Calculations with r2SCAN in VASP 6.6.1 serve to establish the share of Cs replaced by Rb at which Cs2LiInCl6 (R-3m) attains an effective hole mass of 1.57 mₑ, within 0.01 mₑ. The available runs are restricted to the settings 25, 50, 75 and 100 %.

At 25 %, the first run yields 1.67 mₑ. Because the initial run was made at the extreme setting and its value was too high, the search could continue in one direction only. At 75 % the value is 1.61 mₑ. The last step moved in the right direction but not far enough. The next run, at 100 %, goes further and gives 1.57 mₑ. The result agrees with the target of 1.57 mₑ within the tolerance, so no further run is needed.

A record of all runs, in the sequence performed, is given in the table below.

```
share replaced (%)  hole mass (mₑ)
25                            1.67
75                            1.61
100                           1.57
```